Share of P replaced by As as a control on the transverse speed of sound of Be2SiGeP4 (I-4)

For Be2SiGeP4 (I-4), the question is which share of P replaced by As yields a transverse speed of sound of 3.46 km/s within 0.05 km/s. Calculations with MACE-MPA-0+D3(BJ), carried out in MACE, provide the answer. Calculations are available only at the following settings: 0, 25, 50, 75 and 100 %.

The first run, at 25 %, gives 3.84 km/s.

The value lies above the target. Since one run alone cannot show the direction, we try 50 % next and obtain 3.57 km/s.

The value approached the target but did not reach it. Moving on to 75 %, the result is 3.32 km/s.

No available setting meets the target of 3.46 km/s within the tolerance. The results for the neighbouring settings 50 % and 75 % bracket it, but both miss. Of the two, 50 % comes closest, giving 3.57 km/s, and linear interpolation places the target at roughly 61 %.

Taken together, the runs described above are shown in the table that follows, in the order they were completed.

| share replaced (%) | transverse speed of sound (km/s) |
|---|---|
| 25 | 3.84 |
| 50 | 3.57 |
| 75 | 3.32 |